### Screening crystals that contain thallium for a chosen maximum zone-centre phonon frequency without LO shift

I looked for a crystal among 11 crystals that contain thallium whose maximum zone-centre phonon frequency without LO shift is 111.44 cm⁻¹ to within 10.00 cm⁻¹, computing one at a time with LDA in SIESTA 5.4.2. The mean nearest-neighbour distance of every candidate is already known from previous calculations:

```json
[
  {"candidate": "InTlI2 (P4/mmm)", "mean nearest-neighbour distance (Å)": 3.53},
  {"candidate": "GaTlTeSe (P-6m2)", "mean nearest-neighbour distance (Å)": 2.63},
  {"candidate": "NaTlI2 (P4/mmm)", "mean nearest-neighbour distance (Å)": 3.44},
  {"candidate": "TlBiSe2 (R-3m)", "mean nearest-neighbour distance (Å)": 3.01},
  {"candidate": "YTlO3 (R32)", "mean nearest-neighbour distance (Å)": 2.21},
  {"candidate": "TlBiS2 (R-3m)", "mean nearest-neighbour distance (Å)": 2.90},
  {"candidate": "ZnTlF3 (cubic perovskite)", "mean nearest-neighbour distance (Å)": 2.19},
  {"candidate": "Zr3Tl (Pm-3n)", "mean nearest-neighbour distance (Å)": 2.85},
  {"candidate": "TlAgI2 (P4/mmm)", "mean nearest-neighbour distance (Å)": 3.30},
  {"candidate": "Tl4SnS4 (P-43m)", "mean nearest-neighbour distance (Å)": 2.72},
  {"candidate": "InTlPt (half-Heusler)", "mean nearest-neighbour distance (Å)": 2.78}
]
```

The choice uses a trend from earlier results for crystals that contain thallium: where the mean nearest-neighbour distance is larger, the maximum zone-centre phonon frequency without LO shift is mostly lower. I started with ZnTlF3. Its maximum zone-centre phonon frequency without LO shift comes out as 413.86 cm⁻¹. Since the value is too high, the next candidate is TlBiSe2, whose mean nearest-neighbour distance is larger (3.01 Å). Result: 147.71 cm⁻¹. Too high. A larger mean nearest-neighbour distance should help, so TlAgI2 (3.30 Å) comes next and yields 115.19 cm⁻¹. It matches 111.44 cm⁻¹, which ends the search after three runs.